# Searching among point defects in crystals that contain tungsten for a given change in volume per atom

Which of 11 point defects in crystals that contain tungsten has a change in volume per atom of -0.53 %, within 0.10 %? To find out, the change in volume per atom is calculated with rev-vdW-DF2 in Quantum ESPRESSO for one candidate at a time.

Earlier calculations give the distance to the site's neighbours of each candidate, as listed in the following table.

```
candidate  crystal structure                                                                defect  mean distance to neighbours (Å)
NbW3Se6S2               P3m1                                            Te-doped, cell of 36 atoms                            2.720
WMoTe2Se2              P-6m2                                                                 25% P                            2.441
ZrWTe3Se                P3m1                                            Sb-doped, cell of 24 atoms                            2.960
WMoSeS3                  R3m  Br-doped, −1.5% biaxial strain in the (0001) plane, cell of 24 atoms                            2.655
CrWSe2S2                P3m1                                            As-doped, cell of 24 atoms                            2.448
WMo3Te8                P-6m2                                            In-doped, cell of 36 atoms                            2.971
TaWSe4                 P-6m2                    2.78% As, +0.5% biaxial strain in the (0001) plane                            2.561
WMo3Te6S2              P-6m2                                            Cl-doped, cell of 36 atoms                            2.589
TaWTeSe3                P3m1                                            Sb-doped, cell of 24 atoms                            2.883
WMoTeS3                 P3m1                                            As-doped, cell of 24 atoms                            2.562
WMoTe3S                 P3m1                                            Cl-doped, cell of 24 atoms                            2.571
```

Within point defects in crystals that contain tungsten, earlier results show the change in volume per atom mostly rising as the distance to the site's neighbours does, so that a larger distance to the site's neighbours points to a larger change in volume per atom. This guides the selection.

The search starts with Cl-doped WMoTe3S. Its change in volume per atom is 0.57 %. Above the target as it is, this result calls for a crystal with a smaller distance to the site's neighbours. The choice falls on As-doped CrWSe2S2, with 2.448 Å, which gives -0.09 %. The result lies above the target. The next candidate therefore has a smaller distance to the site's neighbours, namely WMoTe2Se2 with 25% P at 2.441 Å, and gives -2.41 %. In this case the search yields no crystal that meets the requirement. According to the calculations and the rule that directed the choice of candidates, the distance to the site's neighbours sought lies between 2.441 Å and 2.448 Å. None of the untried crystals has a value there. The closest of the results, -0.09 %, was obtained for As-doped CrWSe2S2 in the course of three runs.